### Tuning the band gap of SiGeSn2O8 (Cmmm) by biaxial strain in the (001) plane

This entry seeks the biaxial strain in the (001) plane at which SiGeSn2O8 (Cmmm) has a band gap of 1.456 eV. A deviation of 0.020 eV is accepted. The runs use SCAN in VASP 6.6.1. Before these calculations, all structures were relaxed with PBE. Only the settings 0, +1.5, +3 and +4.5 % are available for runs.

At 0 % the result is 1.630 eV. The opening run used the extreme setting at one end. Its value lay above the target. The remaining candidates all lie on one side of it. Of these, +3 % comes next. It yields 1.321 eV. A straight line through the last two runs reaches the target at about +1.7 %. The nearest available setting is +1.5 %. It gives 1.458 eV. The result matches the target of 1.456 eV within the tolerance. The search stops after three runs.

The table below lists all runs in the order in which they were made.

| strain (%) | band gap (eV) |
|---|---|
| 0 | 1.630 |
| 3 | 1.321 |
| 1.5 | 1.458 |